**Finding the biaxial strain in the (110) plane that gives Ge (diamond) the phonon-limited hole mobility at 300 K in the strained plane we want**

So, for Ge (diamond): which biaxial strain in the (110) plane brings its phonon-limited hole mobility at 300 K in the strained plane to 14124.3 cm²/(V s), to within 600.0 cm²/(V s)? We'll work it out with PBEsol, using Quantum ESPRESSO 7.5. For the mobility, the bands were fitted to HSE06 in VASP, and the electron–phonon couplings come from a GGA in Quantum ESPRESSO. Keep in mind that the choices are -3, -2, -1 and 0 %. We can't do a run at any other setting.

Starting at −1 %, we get 6931.2 cm²/(V s). The value is below the target, but one run doesn't tell us which way to move. At −3 % we get 14533.3 cm²/(V s). This is close enough to 14124.3 cm²/(V s), within the tolerance, so the search is done after two runs. Interpolated between the runs, the setting for exactly 14124.3 cm²/(V s) would be around −2.89 %.